The search covers 12 crystals that contain niobium and looks for an effective electron mass of 0.4 mₑ within 0.1 mₑ. Each candidate is calculated in turn with PBE in GPAW. From earlier calculations, the candidates have the following values of minimum direct gap:

| candidate | structure | minimum direct gap (eV) |
|---|---|---|
| Rb3NbO8 | I-42m | 2.957 |
| SrNbAsO6 | P312 | 2.337 |
| NbGeAsO6 | P312 | 0.898 |
| Li2NbAsO6 | R3 | 2.710 |
| KNaNb2O6 | R3m | 2.567 |
| Y2TaNbO8 | P2 | 3.790 |
| NbAlO4 | I4_1/a | 3.043 |
| TaNbO5 | P2/m | 2.669 |
| NaNbN2 | R-3m | 1.310 |
| Mg4ScNbO8 | I-4 | 3.571 |
| Nb2S5 | Pbam | 0.389 |
| Ba2NbBiO6 | Fm-3m | 2.221 |

Earlier results for crystals that contain niobium indicate that those with a larger minimum direct gap mostly have a larger effective electron mass, and the search uses this. Starting with NbAlO4, the result is 1.8 mₑ. Next, with a smaller minimum direct gap: NaNbN2 (1.310 eV), giving 0.6 mₑ. The linear estimate from the last two results is a minimum direct gap of about 1.021 eV. The closest candidate left is NbGeAsO6, at 0.898 eV, which gives 0.6 mₑ. Since the value is too high, the next candidate is Nb2S5, whose minimum direct gap is smaller (0.389 eV). Result: 0.4 mₑ. This crystal is the match, found after four runs.